Among 8 crystals of space group Pm that contain nitrogen, I searched for one with a Debye temperature within 20.00 K of 250.24 K, calculating the candidates one at a time with PET-OMAD-S in UPET 0.3.1.

Values of the mean nearest-neighbour distance from earlier calculations are available for all candidates. They are listed here.

| candidate | mean nearest-neighbour distance (Å) |
|---|---|
| Al3Ga2B3N8 | 1.7013 |
| ZnAl2SnN4 | 1.9223 |
| Al3GaInB3N8 | 1.7140 |
| YScIn2N4 | 2.2979 |
| BaSr3Br2N2 | 2.7665 |
| ZnGa2SnN4 | 1.9616 |
| ZnIn2SnN4 | 2.0699 |
| SiGeSnN4 | 1.8156 |

For crystals of space group Pm that contain nitrogen, earlier results indicate that a larger mean nearest-neighbour distance mostly goes with a smaller value of Debye temperature, and I chose the candidates with this in mind.

The first candidate is ZnIn2SnN4, and its Debye temperature comes out as 391.17 K. That is too high, so I turned next to a crystal with a larger mean nearest-neighbour distance: YScIn2N4, whose mean nearest-neighbour distance is 2.2979 Å. It gives 528.21 K. The rule of thumb failed for YScIn2N4, whose result moved away from the target. The mean nearest-neighbour distance is not the only factor, so I went on with the search. Since the result is too high, the next candidate has a larger mean nearest-neighbour distance. I chose BaSr3Br2N2 (2.7665 Å), which gives 259.27 K. I therefore take this crystal as the answer to the search, after three runs in total.